**Finding a crystal with a chosen Debye temperature among crystals that contain fluorine**

There are 10 crystals that contain fluorine to choose from. The target is a Debye temperature of 637.40 K, with a tolerance of 9.00 K. The candidates are calculated one after another with r2SCAN in VASP 6.6.1. The mean atomic mass does not need to be calculated. The table lists it for every candidate.

| candidate | structure | mean atomic mass (u) |
|---|---|---|
| CaF2 | Pnma | 26.02 |
| CaCdF4 | P4/mmm | 38.08 |
| MnF2 | rutile | 30.98 |
| K3SeF | Pm-3m | 43.05 |
| FeF2 | P4_2/mnm | 31.28 |
| CaTlF3 | cubic perovskite | 60.29 |
| SnNF | half-Heusler | 50.57 |
| MgF2 | rutile | 20.77 |
| CuPbPF | P4/mmm | 80.18 |
| Sr4H3F5 | P-43m | 37.37 |

Earlier results for crystals that contain fluorine show a trend. Those with a higher mean atomic mass mostly have a lower Debye temperature. We use this to guide the choice.

The first crystal to be calculated is K3SeF. It gives 273.01 K.

The last result is below the target. So I looked for a lower mean atomic mass. MgF2 has a mean atomic mass of 20.77 u and gives 632.88 K.

The result lies within the tolerance. This crystal is the answer, found after two runs.